The aim here is to find the strain along [010] under uniaxial stress at which Cd4TeSeS2 (Cm) attains a minimum direct gap of 0.41 eV, to within 0.01 eV. The answer comes from calculations with PBEsol, run in VASP. Within this study, a crystal can be computed at -1.5, 0, +1.5 and +3 % only.

The search begins at +3 %, where the result is 0.50 eV.

With the extreme setting of the first run giving too high a result, every remaining candidate lay on a single side of it. Of these, +1.5 % was tried next, and the calculation returned 0.45 eV.

A straight line through the previous two results meets the target at approximately +0.3 %. Running at the nearest available setting, 0 %, gives 0.38 eV.

Between the neighbouring settings 0 % and +1.5 %, the results straddle 0.41 eV, and neither is close enough to count as a success. Of the two, 0 % comes nearer, giving 0.38 eV. A linear estimate places the target at roughly +0.6 %.